We searched 12 crystals of two elements for a density of 2.13 g/cm³ within 0.20 g/cm³, calculating one candidate at a time with PBE in VASP 6.6.1.

Each candidate with its known mean atomic mass:

```
candidate           mean atomic mass (u)
As2Se (P1)                            76
In3Se (Cu3Au type)                   106
SbP3 (P31m)                           54
Y4N (Pm-3m)                           74
PdGe4 (Im-3m)                         79
In2B (R3m)                            80
Mo3H (P6_3/mmc)                       72
Ga3P2 (R-3c)                          54
NaS7 (Fm-3m)                          31
Mg3Br (P6_3/mmc)                      38
Hf3H8 (P6/mmm)                        49
TiO2 (P-4m2)                          27
```

Earlier results show that, for crystals of two elements, the density is mostly higher when the mean atomic mass is higher. This guides which candidate comes next. The search begins with PdGe4, at 6.20 g/cm³. Too high. Next is Mg3Br, with the lower mean atomic mass of 38 u, giving 2.21 g/cm³. This lies close enough to the target of 2.13 g/cm³, which makes this crystal the answer.